### Among crystals of three elements: a crystal with a specified effective hole mass

This brief searches 8 crystals of three elements for an effective hole mass of 2.04 mₑ within 0.07 mₑ. Candidates are calculated one by one with PBE in Quantum ESPRESSO. The band gap of each candidate, from earlier calculations, is listed below.

```
candidate                  band gap (eV)
Al4As3P (P3m1)                     1.627
GeCO4 (C2)                         3.898
LuScO3 (P3m1)                      3.682
GaAlN2 (P-4m2)                     2.654
Ca3Br4F2 (I4/mmm)                  4.054
ZrHfO4 (Cmmm)                      3.633
TlPbI3 (cubic perovskite)          1.421
Al6GaP7 (R3m)                      1.553
```

Earlier results for crystals of three elements show that those with a larger band gap mostly have a larger effective hole mass, which guides the choice.

First comes TlPbI3. Its effective hole mass is 0.14 mₑ. As the value is below the target, GaAlN2 is chosen next for its larger band gap of 2.654 eV. It yields 0.50 mₑ. That is too low. The next candidate has a larger band gap: GeCO4 (3.898 eV), which gives 4.01 mₑ. Too high, so the search moves to a smaller band gap and takes ZrHfO4, with 3.633 eV. The result is 2.03 mₑ. That matches the target of 2.04 mₑ within the tolerance, so this is the crystal looked for, found after four runs.